How the pressure controls the lattice parameter c of ZrTa2N3 (C2/m)

Here the task is to find which pressure gives ZrTa2N3 (C2/m) a lattice parameter c of 6.283 Å, within 0.003 Å, and PBE calculations in VASP do the work. Keep in mind, though, that runs are possible at 0, 2.5, 5 and 10 GPa and nowhere in between.

First we try 0 GPa. That gives 6.316 Å. What we have so far is too high. Physics helps here: pressure usually shortens the lattice parameters. Following that, the next setting is 5 GPa, and it gives 6.283 Å. That is close enough, and with two runs made the search is finished.